Among 8 crystals that contain aluminium, one with a band gap of 2.9 eV, within 0.1 eV, is sought. Calculations with sX-LDA in VASP are run one candidate at a time. These calculations start from structures relaxed with a different method, HSE06.

For each candidate, the known mean atomic mass is shown in the table.

| candidate | structure | mean atomic mass (u) |
|---|---|---|
| ZnAl4As4Se | R3m | 55 |
| AlAgS2 | I-42d | 50 |
| Al3GaAg4S8 | C2 | 52 |
| Sr3Al2O6 | I4/mmm | 38 |
| Al2Ru | Fddd | 52 |
| AlGa3Ag4S8 | C2 | 58 |
| AlBN2 | R3m | 16 |
| AlGaAg2S4 | I-4 | 55 |

Earlier results for crystals that contain aluminium show a trend. Those with a higher mean atomic mass mostly have a smaller band gap. We use this to guide the choice.

The first candidate is ZnAl4As4Se. Its band gap comes out at 1.9 eV.

This is under the target. Next is Sr3Al2O6, with a lower mean atomic mass of 38 u. The result is 3.4 eV.

This is too high, so the next candidate has a higher mean atomic mass: AlAgS2, with 50 u. It gives 2.9 eV.

This matches the target of 2.9 eV. The search stops with this crystal.